Biaxial strain in the (001) plane as a control on the density of InP (zinc blende)

Calculations with PBE in VASP are used to determine the biaxial strain in the (001) plane at which InP (zinc blende) has a density of 4.53 g/cm³, to within 0.01 g/cm³. No settings other than -2, -1, 0, +1 and +2 % were considered in the runs.

The first run, at -1 %, gives 4.62 g/cm³. The current value is too high, and the physics offers a clear guide here: stretching a crystal usually lowers its density. Following this, the search turns to +1 %, where the value is 4.53 g/cm³. That result is close enough to the target, so no further runs are needed. In total the search took two runs.